The aim here is to find the thickness of a hydrogen-capped film with (10-10) faces at which SiC (wurtzite) has a band gap of 2.90 eV to within 0.04 eV. We address this with LDA in CP2K 2026.2. Runs are available at 5.4, 8, 10.7 and 13.4 Å and at no other settings.

Our first calculation was done at 10.7 Å. It yields 2.67 eV. Since the result is too low and one run alone does not show the direction, a second run followed at 5.4 Å. It yields 3.42 eV. The results at 5.4 Å and 10.7 Å lie on either side of the target, so 8 Å, which lies between them, is the next setting to try. It gives 2.92 eV. That result lies within the tolerance, and no further runs were needed. The search took three runs in total.